Problem: at which biaxial strain in the (11-20) plane does the in-plane stress of ScZnInO4 (R3m) reach −3.0 GPa, to within 0.3 GPa? We answer this with PBEsol calculations in VASP 6.6.1. Keep in mind that calculations are available only at -1.6, -0.8, +0.8 and +1.6 %, so the answer has to be one of these settings.

At +0.8 %, the first calculation yields 1.7 GPa. So far the result is too high. Recall that more stretching needs more tensile stress. Following that, we try −1.6 % next and obtain −3.2 GPa. The result lies within the tolerance, and we are done. The exact target of −3.0 GPa would lie at about −1.502 %, according to an interpolation between the runs.